# Search over strain along [0001] under uniaxial stress for a target Fermi velocity in LaI (NiAs type)

At what strain along [0001] under uniaxial stress does the Fermi velocity of LaI (NiAs type) come to 3.68 ×10⁵ m/s, within 0.02 ×10⁵ m/s? To answer this, we ran calculations with PBEsol in the unnamed plane-wave code at a sequence of settings. The set of settings we were able to run comprises -2.4, -1.2, 0, +1.2 and +2.4 % and nothing else.

The search opened with a run at +1.2 %, which gave 3.75 ×10⁵ m/s. The result lay too high. To learn which way to move, we ran a second calculation at -1.2 %, giving 3.92 ×10⁵ m/s. A straight line through the last two runs reaches the target at about +2.2 %. The nearest available setting is +2.4 %, and the run there gave 3.67 ×10⁵ m/s. Since this is within the tolerance, the search was complete.